Which biaxial strain in the (0001) plane gives YInGe2Te5 (P3m1) a density of 6.116 g/cm³, within 0.010 g/cm³? Each run is a rev-vdW-DF2 calculation in VASP. Calculations can be done at -3, -2, -1 and 0 % only.

Initial setting 0 % gives 6.042 g/cm³.

The last result is too low, and stretching a crystal usually lowers its density. The next run therefore uses -2 % and gives 6.192 g/cm³.

From a linear estimate, the target lies at about -1.0 %. Running the nearest setting, -1 %: 6.115 g/cm³.

That is near enough to 6.116 g/cm³, so the search ends after three runs.